**Screening of crystals that contain aluminium for a target shear modulus**

Target: a shear modulus of 93.8 GPa, within 2.0 GPa. Candidates: 11 crystals that contain aluminium. Method: PBEsol in Quantum ESPRESSO, one candidate per run.

Values of formation energy for each candidate, from earlier calculations, are listed below.

```
candidate	formation energy (eV/atom)
TaAlNi2 (Heusler)	-0.462
AlCuPt2 (P4/mmm)	-0.708
Sc2AlN3 (I4/mmm)	-1.771
Al3NiCu2 (P-3m1)	-0.363
Al2CS (I-42d)	-0.576
AlInAs2 (Pmn2_1)	-0.306
Al3AsP2 (I-4m2)	-0.526
Al2HgTe4 (I-4)	-0.332
LaAlInN3 (P3m1)	-0.613
GaAlAs2 (P-4m2)	-0.370
AlInP2 (R3m)	-0.370
```

The selection uses a trend from earlier results for crystals that contain aluminium: where the formation energy is higher, the shear modulus is mostly lower. For TaAlNi2, the first candidate, the calculated shear modulus is 60.6 GPa. Below target. Next is AlCuPt2, with a lower formation energy (−0.708 eV/atom). Result: 95.0 GPa. The result matches the target, which identifies this crystal as the one sought and ends the search.